At what biaxial strain in the (0001) plane does ZrSnSe3S (P3m1) reach a mean nearest-neighbour distance of 2.6677 Å, to within 0.0010 Å? Calculations with LDA in SIESTA can settle this. You can't pick an arbitrary value here. Runs are possible only at -1, 0, +1 and +2 %.

The first run, at 0 %, gives 2.6490 Å.

The value so far is too low. Since stretching a crystal usually moves its atoms apart, the next setting to try is +1 %, and that gives 2.6581 Å.

The linear estimate through the last two runs is about +2.1 %. Running the nearest setting, +2 %, gives 2.6670 Å.

That is within the tolerance, so the search stops here.